### The formation energy of crystals of space group I-4m2 and the choice of a crystal

Calculations with PBEsol in VASP 6.6.1, one candidate at a time, are to find which of 10 crystals of space group I-4m2 has a formation energy of -2.5760 eV/atom within 0.1000 eV/atom.

The following table gives, for each candidate, the volume per atom obtained in earlier calculations.

| candidate | volume per atom (Å³) |
|---|---|
| Hf2Ti2CN | 14.2 |
| GaIn4As4P | 26.5 |
| Si3GeC2 | 13.1 |
| Si2Sn | 24.4 |
| Sc2AsPO8 | 11.1 |
| Hf2SiPbO8 | 12.2 |
| TiMoC | 12.6 |
| LaTaZn2N4 | 12.9 |
| Ga4InP5 | 21.1 |
| CsGaF4 | 19.7 |

Earlier results for crystals of space group I-4m2 show that those with a larger volume per atom mostly have a higher formation energy. The choice of candidate follows this rule.

The first candidate is Ga4InP5, with a formation energy of -0.3497 eV/atom. Since the result is too high, Hf2SiPbO8 is taken next, with its smaller volume per atom of 12.2 Å³. It gives -2.6281 eV/atom. The crystal sought is thus found, its value meeting the target of -2.5760 eV/atom within the tolerance.